**The maximum zone-centre phonon frequency without LO shift of crystals of the CsCl type and a search for a target value**

Which of 11 crystals of the CsCl type has a maximum zone-centre phonon frequency without LO shift of 226 cm⁻¹, within 5 cm⁻¹? Calculations in VASP with PBEsol answer this, one candidate after another. Earlier calculations give the bulk modulus of each candidate. The table lists them.

| candidate | bulk modulus (GPa) |
|---|---|
| ZnCo | 183.5 |
| ThBi | 82.4 |
| GaRu | 228.0 |
| MnAu | 136.1 |
| ScCd | 76.5 |
| ScZn | 83.6 |
| GaNi | 176.6 |
| LaCd | 50.4 |
| KBr | 18.5 |
| TaNb | 195.6 |
| YCd | 64.1 |

Among crystals of the CsCl type, a higher bulk modulus mostly goes with a higher maximum zone-centre phonon frequency without LO shift. Earlier results show this. We use it to choose the next candidate.

The first crystal tried is GaNi. The result is 214 cm⁻¹. Since the result is too low, the next candidate has a higher bulk modulus. It is TaNb, whose bulk modulus is 195.6 GPa. The calculation gives 197 cm⁻¹. The result for TaNb is further from the target than before. This runs against the rule of thumb. Other factors besides the bulk modulus play a part. The search continues. Since the result is too low, the next candidate has a higher bulk modulus. It is GaRu, whose bulk modulus is 228.0 GPa. The calculation gives 223 cm⁻¹. This crystal meets the target within the tolerance. No further candidates are needed.